This section locates the strain along [010] under uniaxial stress at which the calculated mean nearest-neighbour distance of Ti3MoCN (Imm2) equals 2.021 Å, within 0.001 Å. All runs use PBEsol in Quantum ESPRESSO. The accessible settings are restricted to -3, -1.5, 0, +1.5 and +3 %.

The first run, at 0 %, gives 2.025 Å. This is too high, and one run does not show which direction lowers it. A second run at -3 % gives 2.035 Å. From a straight line through the last two runs, the target lies near +1.2 %. Running at the nearest setting, +1.5 %, yields 2.021 Å. The search is complete after three runs, since this value matches the target within the tolerance.